Which volume per atom brings the pressure of SiPb (CsCl type) to −1.2 GPa, within 2.0 GPa? PBEsol calculations in VASP give the answer. Settings are limited to 10.324, 21.532, 22.893, 26.868 and 28.928 Å³.

The search starts at 26.868 Å³, which gives −7.4 GPa. Because a smaller volume means a higher pressure, a value that is too low points to 22.893 Å³ as the next setting. It gives −0.1 GPa. This is within tolerance of the target, so the search ends.